## Finding the strain along [001] under uniaxial stress at which BaZr2PbO6 (P4/mmm) reaches a target transverse strain

At which strain along [001] under uniaxial stress does the transverse strain of BaZr2PbO6 (P4/mmm) reach −0.34 %, within 0.03 %? We answer this with PET-OMAD-S calculations in UPET 0.3.1. We can only run the calculation at -1.6, -0.8, +0.8 and +1.6 %. No other settings are available.

The first setting is +0.8 %. It gives −0.16 %.

With the value too high, and knowing that a crystal that is stretched in one direction usually shrinks across it, we choose +1.6 %. This run gives −0.32 %. This is close enough to −0.34 %. The search ends after two runs.